**HfSe2 (CdI2 type): lattice parameter c as controlled by share of Hf replaced by In**

Target: a lattice parameter c of 6.1990 Å ± 0.0070 Å for HfSe2 (CdI2 type). The setting varied is share of Hf replaced by In, and each run is a PET-MAD-S 1.6+D3(BJ) calculation in UPET 0.3.1. The available settings are limited to 0, 5.56, 11.11 and 25 %.

The search begins at 0 %, which yields 6.2131 Å. The first run used a setting at one end of the available range, and its value was too high. Only settings on one side therefore remain, and the next is 5.56 %, which gives 6.1953 Å. That lies close enough to 6.1990 Å, and the search stops after two runs.